In this exercise we search among 16 films with (111) faces for one whose maximum atomic spin moment is 3.206 μB within 0.100 μB. Each candidate is calculated in turn with PBE in FLEUR. The crystal structures used here had been relaxed beforehand with another method, PBEsol.

Earlier calculations give the density of states near the Fermi level of each candidate, as listed in the table below.

```
candidate       crystal structure                     film  DOS within 0.2 eV of the Fermi level (states/eV per atom)
Ni(111)                       fcc                    4.0 Å                                                       1.81
Fe2Au3(111)                     –  12 Å, Fe at the surface                                                       1.02
CuRu3(111)             Cu3Au type                    4.3 Å                                                       1.43
Co2Ni3(111)                     –  10 Å, Co at the surface                                                       1.27
Mn2Co3Ni3(111)                  –   8 Å, Co at the surface                                                       1.24
Ni3Pt(111)             Cu3Au type                    6.2 Å                                                       1.77
FeNi3(111)             Cu3Au type                    8.1 Å                                                       0.80
Co(111)                       fcc                   10.0 Å                                                       1.11
Fe3Ge(111)                      –   8 Å, Fe at the surface                                                       0.66
Ni3Au2(111)                     –  10 Å, Au at the surface                                                       1.19
Ni6CuPt(111)                    –   8 Å, Pt at the surface                                                       1.51
MnNi3(111)             Cu3Au type                    4.0 Å                                                       1.15
Fe3Pt3Ge2(111)                  –   8 Å, Pt at the surface                                                       0.65
FePd3(111)             Cu3Au type                    8.8 Å                                                       0.82
FeCo3(111)             Cu3Au type                    8.0 Å                                                       1.00
Fe3Os3Ge2(111)                  –   8 Å, Os at the surface                                                       1.14
```

Earlier results for films with (111) faces show that density of states near the Fermi level and maximum atomic spin moment mostly move in opposite directions, so that a higher density of states near the Fermi level tends to go with a smaller value of maximum atomic spin moment. We use this to guide the choice among the candidates.

We start with MnNi3(111), for which the calculation gives 3.506 μB.

This is too high, so we turn to a crystal with a higher density of states near the Fermi level: Mn2Co3Ni3(111), whose density of states near the Fermi level is 1.24 states/eV per atom. It gives 3.205 μB.

With this result the search ends, since the crystal matches the target of 3.206 μB.